Calculations with MACE-MPA-0 in MACE are used to find the pressure at which the mean nearest-neighbour distance of Ca2TaBiO6 (I4/m) comes to 2.132 Å, within 0.002 Å. For this question the available settings are 0, 2.5, 5 and 10 GPa. No other values can be computed.

The result of the first run, at 10 GPa, is 2.094 Å. It is known that pressure usually brings the atoms closer together. As the value obtained so far is too low, the search moves to 2.5 GPa, and the result there is 2.121 Å. A straight line through the last two runs reaches the target at about -0.6 GPa. The nearest available setting is 0 GPa, which gives 2.131 Å. Since this falls within the tolerance, the search is complete after three runs.